Here, 8 point defects in crystals that contain tungsten are candidates, and the task is to find one whose maximum gap near the Fermi level is 5.838 eV, within 0.200 eV. Maximum gap near the Fermi level is calculated for each in turn with HSE06 in the unnamed plane-wave code.

For the candidates, earlier calculations provide the change in volume per atom listed here.

| candidate | crystal structure | defect | change in volume (%) |
|---|---|---|---|
| BaWO4 | I4_1/a | 3.12% Se | 3.3 |
| CaWO4 | I4_1/a | 25% Ba | 7.4 |
| SrWO4 | I4_1/a | 25% Lu | -6.2 |
| MgWO4 | P2/c | 12.5% Cu | 0.1 |
| WSi2 | P6_222 | 5.56% Sn | 2.6 |
| ZnWO4 | P2/c | Cd-doped, cell of 24 atoms | 3.8 |
| AlWO4 | C2/m | B-doped, cell of 36 atoms | 2.4 |
| WO3 | P4/ncc | Rh-doped, cell of 32 atoms | -0.6 |

Earlier results for point defects in crystals that contain tungsten show that those with a larger change in volume per atom mostly have a larger maximum gap near the Fermi level, and this guides the choice.

B-doped AlWO4 is the first candidate. Its maximum gap near the Fermi level is 1.550 eV. CaWO4 with 25% Ba follows, as its change in volume per atom of 7.4 % is larger and the last result was too low. The result is 5.949 eV. That value lies within the tolerance, and the search among crystals ends here after two runs.